A search through crystals of space group C2/m for a wanted value of minimum direct gap

We look for a crystal with a minimum direct gap of 2.88 eV, give or take 0.08 eV, among 12 crystals of space group C2/m. The calculations use PBE+D3(BJ) in CP2K 2026.2 and are done for one candidate at a time. The structures were not relaxed with the same method: that step was done earlier with PBEsol. To guide the search, we use the mean atomic mass of each candidate, which is already available:

\begin{tabular}{lr}
\hline
candidate & mean atomic mass (u) \\
\hline
Mg2P2O7 & 20.2 \\
AlInO3 & 38.0 \\
Hg6Si2O7 & 91.4 \\
LuGaO3 & 58.5 \\
Mg3ZnO4 & 25.3 \\
Mg3CdO4 & 31.2 \\
Ca2As2O7 & 31.1 \\
AlGaO3 & 28.9 \\
LiCu7O4 & 43.0 \\
In2Si2O7 & 36.2 \\
Mg2As2O7 & 28.2 \\
SiGe2SnO8 & 35.0 \\
\hline
\end{tabular}

Among crystals of space group C2/m, a higher mean atomic mass mostly goes with a smaller minimum direct gap, according to earlier results. This helps us choose the next candidate. Starting with Mg2P2O7, we find a minimum direct gap of 5.71 eV. Since the value is too high, we look for a higher mean atomic mass. LuGaO3, at 58.5 u, gives 2.88 eV. The result fits the target of 2.88 eV, so this is the crystal we wanted. In all, the search took two runs.